For ZnGaAsS (R3m), I need the biaxial strain in the (0001) plane that brings the mean nearest-neighbour distance to 2.368 Å, within 0.001 Å. The runs use PET-MAD-S 1.6 in UPET. I can only run the calculation at -1.6, -0.8, 0, +0.8 and +1.6 %.

I start at 0 %. It gives 2.382 Å. So far the result is too high. I know that stretching a crystal usually moves its atoms apart. That points to -1.6 %, and there I got 2.368 Å. This is close enough to 2.368 Å. The search ends after two runs.